## Finding the biaxial strain in the (001) plane that gives AlAgSiS4 (I-4) the volume per atom I want

The question is at which biaxial strain in the (001) plane the volume per atom of AlAgSiS4 (I-4) reaches 21.701 Å³, within 0.010 Å³, and N12 calculations in VASP are used to find it. Only -0.5, 0, +0.5 and +1 % are available as settings for the runs.

At 0 %, the first result is 21.539 Å³. Because stretching a crystal usually gives it more volume, a result that is too low points toward +0.5 %. Running that setting gives 21.623 Å³.

From a straight line through the last two runs, the target should be met at around +0.96 %. The closest setting is +1 %, and it gives 21.702 Å³. That falls within the tolerance, so no further runs are needed.